Finding the strain along [001] under uniaxial stress that gives MgTa2O6 (P4_2/mnm) the wanted density

The goal is to find the strain along [001] under uniaxial stress at which the density for MgTa2O6 (P4_2/mnm) comes to 7.731 g/cm³, within 0.008 g/cm³. I ran PET-MAD-S 1.6 calculations in UPET 0.3.1 at several settings. Runs are limited to 0, +1.2, +2.4 and +3.6 %, and no other settings are available.

First run: 0 %, giving 7.827 g/cm³. The current value is too high, and stretching a crystal usually lowers its density. That makes +1.2 % the sensible next step. It gave 7.790 g/cm³. From the last two runs, a linear estimate gives about +3.1 %. The next run is at +3.6 %, the closest setting available, and it gives 7.714 g/cm³. Between +1.2 % and +3.6 % the value crosses the target, so +2.4 % is next. It comes out at 7.752 g/cm³. No setting hits the target here. +2.4 % and +3.6 % are neighbours, and 7.731 g/cm³ lies between their results, but neither lands within the tolerance. The closest is +3.6 %, with 7.714 g/cm³. A straight line between the two results reaches 7.731 g/cm³ at about +3.1 %.

All of the runs mentioned so far are collected here, oldest first:

| strain (%) | density (g/cm³) |
|---|---|
| 0 | 7.827 |
| 1.2 | 7.790 |
| 3.6 | 7.714 |
| 2.4 | 7.752 |